# Finding a crystal with a given maximum zone-centre phonon frequency without LO shift among crystals that contain phosphorus

The goal is a maximum zone-centre phonon frequency without LO shift of 230.90 cm⁻¹, within 20.00 cm⁻¹. The candidates are 16 crystals that contain phosphorus. We compute them one by one using PET-OMAD-S in UPET 0.3.1.

From earlier calculations, we already know the bulk modulus of each candidate. Here they are.

```
candidate    structure  bulk modulus (GPa)
Al7GaAs4P4        Pmm2                75.6
In2B2SbAs2P         C2                83.6
Al3AsPN           Imm2               100.3
In2BAsP2          Imm2                77.7
K2AuP             Cmcm                21.7
InPO4         I4_1/amd               149.2
Ta2NbMoP4         Pmm2               196.9
Al6Sb2As3P          Cm                62.6
CsSn2PCl6       P4/mmm                26.5
Ga4InP5           Imm2                75.2
Al4AsP3          I-42m                78.5
AlIn2AsP2        I-4m2                66.3
In2B2SbP3         Cmm2                79.0
BaSrHgP2          P3m1                42.8
In4BiP3          P-43m                53.8
ScCdPS             R3m                64.3
```

Here is a rule of thumb for crystals that contain phosphorus. When the bulk modulus is higher, the maximum zone-centre phonon frequency without LO shift is mostly higher, too. Earlier results support this, and we use it to choose.

1. We calculate Al3AsPN first and get 501.24 cm⁻¹.
2. The value is above the target. Next comes a crystal with a lower bulk modulus: BaSrHgP2, at 42.8 GPa. Its result is 238.06 cm⁻¹.

This is close enough to 230.90 cm⁻¹. So this crystal is the one we wanted.